Finding the pressure at which H3SeC4 (P2_1/c) reaches a target effective hole mass

For H3SeC4 (P2_1/c), the aim is to find the pressure at which the effective hole mass comes to 1.955 mₑ, within 0.070 mₑ, using MGGAC calculations in VASP 6.6.1. The crystal structures had been relaxed beforehand with HSE06+D3. Only the settings 0, 1, 2, 3 and 4 GPa were available for the runs.

Starting at 0 GPa, the calculation gives 2.998 mₑ. A value that is too high at an end of the range leaves just one direction to go. So the search moves to 1 GPa. This run gives 2.340 mₑ. A straight line through the last two runs reaches the target at about 1.6 GPa. The nearest available setting is 2 GPa, and it gives 1.990 mₑ. This is within the tolerance, so the search ends here.